We looked for a crystal among 13 crystals of four elements whose elastic constant C12 is 52 GPa, with a tolerance of 5 GPa. Each candidate was calculated in turn with SevenNet-0+D3(BJ) in SevenNet 0.13.0.

Earlier calculations give us the formation energy of each candidate, listed in the following table.

```
candidate    structure  formation energy (eV/atom)
Zn2GeSnO6           R3                       -1.64
Ga4TeSeS2          R3m                       -0.54
AlHgAsSe           R3m                       -0.32
MgZnCd2O4         P3m1                       -1.53
Y2ScInN4           R3m                       -1.42
MgZnCd2Se4        P3m1                       -0.75
BiSb3Te3Se3        R3m                       -0.26
GaIn3Se3S         P3m1                       -0.53
LaBiI2O2          P4mm                       -2.12
Ga7InSe7S         P3m1                       -0.58
Mg2HfSiO6           R3                       -3.02
MgGa4CdO8        F-43m                       -1.98
InCdAsTe           R3m                       -0.23
```

Our choice was guided by earlier results for crystals of four elements, where those with a higher formation energy mostly have a lower elastic constant C12.

We started with Ga4TeSeS2, which gives 18 GPa. The result is too low. Y2ScInN4, with a formation energy of -1.42 eV/atom, is a candidate with a lower formation energy, and it gives 119 GPa. Following a straight line through the last two points, the target should be at a formation energy of roughly -0.84 eV/atom. MgZnCd2Se4 (-0.75 eV/atom) is the closest remaining candidate, and it gives 44 GPa. That is where we had to stop. Our results and the search rule point to a formation energy somewhere between -1.42 eV/atom and -0.75 eV/atom, and none of the candidates left on the list sits in that range. MgZnCd2Se4 came closest, with 44 GPa.